The question is at which biaxial strain in the (110) plane the band gap of MgO (rock salt) reaches 4.00 eV, within 0.04 eV. I approached it with vdW-DF-cx calculations in SIESTA 5.4.2. No settings other than 0, +1.2, +2.4 and +3.6 % can be used for the runs.

At 0 %, the calculation gives 4.46 eV. Since the starting point was an extreme setting and the result was too high, the search can only move in one direction. The next candidate is +2.4 %, and it yields 3.98 eV. This agrees with 4.00 eV within the tolerance, so no further runs are needed.